It is to be determined at which strain along [001] under uniaxial stress the volume per atom of Si2Sn (C2/m) reaches 23.732 Å³, within 0.010 Å³. This is answered by calculations with GFN1-xTB in tblite 0.8.0. Runs are possible at the following settings only: -1, 0, +1 and +2 %.

A first calculation at −1 % yields 23.572 Å³.

The next setting is 0 %, since the value so far is too low and stretching a crystal usually gives it more volume. The run with 0 % returns 23.657 Å³.

A straight line through the last two runs reaches the target at about +0.9 %. The nearest available setting, +1 %, is used next and gives 23.736 Å³.

This result is accepted as within the tolerance, and the search is concluded.